The shear strain between [110] and [001] is sought at which the mean nearest-neighbour distance of FeSb3 (Im-3) reaches 2.5377 Å, within 0.0004 Å. This is answered by calculations with MACE-MPA-0 in MACE 0.3.16. No settings other than 0, +1.5, +3 and +4.5 % can be used for the runs.

The first run is made at +3 %. It gives 2.5344 Å. Too low a value is obtained. One run does not show the direction. A second run is therefore made at +4.5 %, with 2.5314 Å. By a linear estimate, about +1.4 % is needed. This is rounded to +1.5 %. There, 2.5374 Å is obtained. The tolerance is met, so no further runs are needed.